Biaxial strain in the (0001) plane required for a given density of Co3RuSi8 (R-3m)

Calculations with r2SCAN in VASP 6.6.1 determine which biaxial strain in the (0001) plane brings the density of Co3RuSi8 (R-3m) to 5.242 g/cm³, within 0.010 g/cm³. For this search, runs are limited to -1.2, 0, +1.2 and +2.4 %.

At 0 %, the first calculation yields 5.321 g/cm³. +1.2 % is chosen next because the value so far is too high and stretching a crystal usually lowers its density. It gives 5.248 g/cm³. The result matches 5.242 g/cm³ within the tolerance. The search ends here.